For K2Hg3Ge2S8 (C2), the biaxial strain in the (100) plane was sought at which the density equalled 4.517 g/cm³ to within 0.005 g/cm³. The density was calculated with r2SCAN using VASP 6.6.1. Only the settings -1, -0.5, 0, +0.5 and +1 % were accessible to the calculations.

The initial setting was +0.5 %, for which 4.478 g/cm³ was obtained. The current value was too low, and because stretching a crystal usually lowers its density, the search turned to the side this implied. At −0.5 % the result was 4.529 g/cm³. Since the target fell between the values at −0.5 % and +0.5 %, an intermediate setting, 0 %, was chosen next. The result was 4.504 g/cm³. No available setting met the tolerance. The target, 4.517 g/cm³, fell between the results at −0.5 % and 0 %, and of these −0.5 % came nearest, giving 4.529 g/cm³. Linear interpolation between them suggested a setting of about −0.26 %.